Which of the crystals of the CdI2 type has the formation energy we want

Which of 14 crystals of the CdI2 type has a formation energy of 0.393 eV/atom, within 0.070 eV/atom? To find out, we run LDA calculations in SIESTA 5.4.2, one candidate per run.

What we have to start with is the mean atomic mass of each one:

| candidate | mean atomic mass (u) |
|---|---|
| Al2Cu | 39.17 |
| ReTe2 | 147.14 |
| MgCl2 | 31.74 |
| Al2Pb | 87.05 |
| ZrSe2 | 83.06 |
| SnSe2 | 92.22 |
| VTe2 | 102.05 |
| Nb2Ge | 86.15 |
| TaS2 | 81.69 |
| Ga2Pb | 115.55 |
| Co2Ir | 103.36 |
| ZrTe2 | 115.47 |
| Ta2Ag | 156.59 |
| Nb2C | 65.94 |

We can lean on earlier results here. For crystals of the CdI2 type, a higher mean atomic mass mostly comes with a higher formation energy.

Our first calculation is for TaS2, which comes to -1.284 eV/atom.

Below the target. Next is Ta2Ag, whose mean atomic mass is higher at 156.59 u, giving 0.357 eV/atom.

Here we have it: this crystal is the one we wanted.